Target: mean nearest-neighbour distance of LaBiS2O (single layer) equal to 2.5324 Å within 0.0010 Å, varying biaxial strain in its plane. Method PET-OMat-S, code UPET 0.3.1. Only -1.6, -0.8, 0, +0.8 and +1.6 % can be run, and nothing in between.

A first run at -0.8 % yields 2.5220 Å. Current result: too low. Stretching a crystal usually moves its atoms apart, so the correction points one way, and 0 % is the next run. It gives 2.5273 Å. A straight-line estimate through the last two runs gives about +0.77 %. Running the nearest setting, +0.8 %, yields 2.5324 Å. That is within the tolerance of the target, so the search stops here after three runs.